We look for the share of S replaced by As that gives TaInSe2S2 (P2_1/c) a lattice parameter c of 6.4077 Å, to within 0.0030 Å, using PBEsol in the unnamed code. The setup allows runs at 0, 6.25, 12.5 and 25 % and at no other settings.

Starting point 25 %. Result: 6.4374 Å.

At the extreme setting tried first, the value is too high, so only one direction is open. The next run takes 6.25 % and returns 6.3953 Å.

Drawing a straight line through the last two points puts the target near 11.8 %. At 12.5 %, the nearest option, we obtain 6.4093 Å.

This meets the target of 6.4077 Å, so no further runs are needed.

The following table collects the runs above in chronological order.

```
share replaced (%)	c (Å)
25	6.4374
6.25	6.3953
12.5	6.4093
```